The question for MnAl2Ni (P4/mmm) is at which biaxial strain in the (100) plane its mean nearest-neighbour distance reaches 2.5095 Å, within 0.0020 Å. We answer it with PBE calculations in VASP 6.6.1. The settings available for runs are -4.5, -3, -1.5 and 0 %, and only those.

At 0 %, the first result is 2.5259 Å. So far the result is too high. We know that stretching a crystal usually moves its atoms apart, so that points to −1.5 % as the next setting. It gives 2.5105 Å. The search ends here, since this is within the tolerance. Total: two runs.